### The mean nearest-neighbour distance of SiBPN4 (R3) as a function of biaxial strain in the (10-10) plane

We searched for the biaxial strain in the (10-10) plane that brought the mean nearest-neighbour distance of SiBPN4 (R3) to 1.508 Å, to within 0.002 Å, using PET-MAD-S 1.6+D3(BJ) calculations in UPET. Only a fixed set of settings was available for the simulations: 0, +1.5, +3 and +4.5 %.

The first run, at 0 %, gave 1.493 Å.

With the current value too low, the search drew on a basic fact: stretching a crystal usually moves its atoms apart. Following it, the next run was made at +1.5 % and gave 1.502 Å.

Fitting a straight line to the last two runs gave an estimate of about +2.5 %. The closest available setting was +3 %, and it yielded 1.512 Å.

Although 1.508 Å fell between the values for +1.5 % and +3 %, neither was within the tolerance, and no setting lay between them. +3 % was the closer, giving 1.512 Å. A straight-line estimate between the pair placed the target at about +2.4 %.